# Search among crystals of space group Pm for a set minimum direct gap

The search covers 15 crystals of space group Pm, and ends when a candidate with a minimum direct gap of 5.94 eV, within 0.06 eV, is found. Each GLLB-SC calculation is done in GPAW. All structures used here had previously been relaxed with rev-vdW-DF2.

Known values of mean atomic mass for the candidates are as follows.

```
candidate    mean atomic mass (u)
Ge4Te3S                      88.2
PtSnSe3S                     97.1
Ge2BiSb3Te8                 124.3
Mo4Te7Se                    113.0
Ge8Se7S                      72.9
Sn2BiSb3Te8                 130.9
Mo4Te7S                     109.1
AlB3N4                       14.4
Sn4TeSe2S                    99.1
Ge3SnTeSe3                   87.6
WTeS                        114.5
Ge8TeSe4S3                   70.0
Ge3SnSe4                     81.6
Ge3SnS4                      58.1
ZrPtSe2S2                    84.7
```

For crystals of space group Pm, previous results suggest that the minimum direct gap is mostly smaller when the mean atomic mass is higher, and the candidates are chosen with this in mind.

1. First, Ge3SnS4 is calculated: 1.95 eV.
2. Since this lies below the target, the next candidate is AlB3N4, with a lower mean atomic mass of 14.4 u. It gives 5.95 eV.

That matches the target of 5.94 eV, and the search stops after two runs.